### Controlling the density of ScAlO3 (R32) through the pressure

The question addressed here was at which pressure the density of ScAlO3 (R32) would equal 4.11 g/cm³ to within 0.01 g/cm³. It was answered with PBEsol calculations in Quantum ESPRESSO. The grid of settings comprised 0, 2, 4 and 8 GPa only.

A first calculation was made at 0 GPa and gave 3.97 g/cm³.

The run so far had given a value that was too low. The next setting, 4 GPa, was taken on the side indicated because pressure raises the density. It yielded 4.04 g/cm³.

According to a linear estimate based on the last two runs, the target lay at about 8.0 GPa. The next run was therefore made at 8 GPa, giving 4.11 g/cm³.

This lay close enough to the target of 4.11 g/cm³, and the search stopped after three runs.

The following table summarizes every run carried out for this section, in chronological order.

\begin{tabular}{lr}
\hline
pressure (GPa) & density (g/cm³) \\
\hline
0 & 3.97 \\
4 & 4.04 \\
8 & 4.11 \\
\hline
\end{tabular}